### Finding a crystal with a chosen effective electron mass among crystals of three elements

For a set of 11 crystals of three elements, the task is to find one with an effective electron mass of 0.204 mₑ, within 0.040 mₑ. Candidates are calculated one by one with HSE06 in VASP.

Values of minimum direct gap from earlier calculations are collected for all candidates in the following table.

| candidate | structure | minimum direct gap (eV) |
|---|---|---|
| NaTaO2 | P6_3/mmc | 2.4 |
| CaSn2O5 | C2/c | 3.3 |
| Sc6AsN5 | P31m | 2.8 |
| KCdF3 | cubic perovskite | 6.8 |
| Ge2Bi2O7 | Fd-3m | 4.5 |
| Al2PN | P3m1 | 0.3 |
| MgGeS3 | R-3 | 2.1 |
| AlIn6Sb7 | R3 | 0.6 |
| ScRhS | half-Heusler | 0.4 |
| Hg3PbTe4 | P-43m | 1.1 |
| CuScO2 | R-3m | 3.7 |

Earlier results for crystals of three elements show that those with a larger minimum direct gap mostly have a larger effective electron mass. This was used to guide the choice of the next candidate.

Starting with Sc6AsN5, the calculated effective electron mass is 1.012 mₑ.

Since the value is too high, the next candidate is Al2PN, with a smaller minimum direct gap of 0.3 eV. Its result is 0.215 mₑ.

This crystal is therefore the one the search was looking for.